For GaP (zinc blende), the biaxial strain in the (110) plane is sought at which the maximum zone-centre phonon frequency without LO shift amounts to 371 cm⁻¹, with a tolerance of 1 cm⁻¹. Calculations with PW91 in GPAW 26.7.0 serve to find it. The settings open to calculation are restricted to -2, -1, 0, +1 and +2 %.

A first calculation is made at 0 %, giving 353 cm⁻¹. The result lies below the target, and one run does not indicate the direction of change. A second run is therefore made at −2 %, giving 371 cm⁻¹. The deviation from the target of 371 cm⁻¹ is within the tolerance, so the search stops here, after two runs in all.